Among 11 crystals of space group R3m, I searched for one with a transverse speed of sound within 0.100 km/s of 4.508 km/s, calculating the candidates one at a time with MACE-MPA-0 in MACE. Earlier calculations give the mean nearest-neighbour distance of all candidates, as listed below.

\begin{tabular}{lr}
\hline
candidate & mean nearest-neighbour distance (Å) \\
\hline
Hf4NiPt3Ge4 & 2.6008 \\
SrHfO2 & 2.1404 \\
MgSiN2 & 1.7959 \\
Zn5SeS4 & 2.3670 \\
TaCoSi2Ge2 & 2.3834 \\
Mg3Cu4O7 & 1.9723 \\
SiPb3 & 2.7761 \\
SnSb7 & 2.9237 \\
HfTi2Nb2N5 & 2.1795 \\
AlInO3 & 1.9536 \\
Mg3CdSiSnO8 & 1.9076 \\
\hline
\end{tabular}

I relied on a trend seen in earlier results for crystals of space group R3m: where the mean nearest-neighbour distance is larger, the transverse speed of sound mostly falls.

1. A first run for HfTi2Nb2N5 gives 3.840 km/s.
2. Too low, so I looked for a smaller mean nearest-neighbour distance and took AlInO3 (1.9536 Å). The result is 3.860 km/s.
3. That is too low, so I turned next to a crystal with a smaller mean nearest-neighbour distance: MgSiN2, whose mean nearest-neighbour distance is 1.7959 Å. It gives 4.527 km/s.

I therefore take this crystal as the answer to the search, after three runs in total.